**Finding the share of Sc replaced by Ga that gives ScAlN2 (R-3m) a chosen band gap**

The aim is to find the share of Sc replaced by Ga at which the band gap of ScAlN2 (R-3m) reaches 1.24 eV, within 0.02 eV. Calculations with PBEsol in CP2K answer this. Structural relaxation preceded these calculations and was done with PBE. The available runs cover the settings 0, 25, 50, 75 and 100 %. No other setting can be run.

A first calculation is made at 0 %. It yields 0.67 eV.

The first run was made at an extreme setting. Its result was too low. This left only the settings on one side as candidates. The next choice was 50 %, which gave 1.30 eV.

The runs at 0 % and 50 % enclose the target. The intermediate setting 25 % gives 1.25 eV.

The target was 1.24 eV, and this result lies within the tolerance. The search therefore ends.